Calculations with WC in SIESTA 5.4.2 seek the strain along [001] under uniaxial stress at which the uniaxial stress of HfVMn (Imma) equals −1.38 GPa, within 0.30 GPa. Runs can be made at -2, -1, +1 and +2 % only.

At +1 %, the first result is 1.58 GPa.
So far the value was too high. The search moved to −2 % because more stretching needs more tensile stress. This run gave −2.95 GPa.
A linear estimate from the last two runs puts the target near −1.0 %. The closest setting is −1 %, which gives −1.46 GPa.
This is within the tolerance, and the search ended.